Strain along [001] under uniaxial stress as a handle on the uniaxial stress of TiN (rock salt)

Task: find the strain along [001] under uniaxial stress at which the uniaxial stress of TiN (rock salt) reaches -17.2 GPa, within 1.0 GPa. Each trial is a PET-OMat-S calculation in UPET. Keep in mind that calculations are possible at -3, -1.5, +1.5 and +3 % only.

We start at -1.5 % and obtain -7.6 GPa. So far the result is too high, and it is known that more stretching needs more tensile stress. The search therefore continues with -3 % and obtains -16.9 GPa. Since this is within the tolerance, no further runs are needed. In total the search took two runs.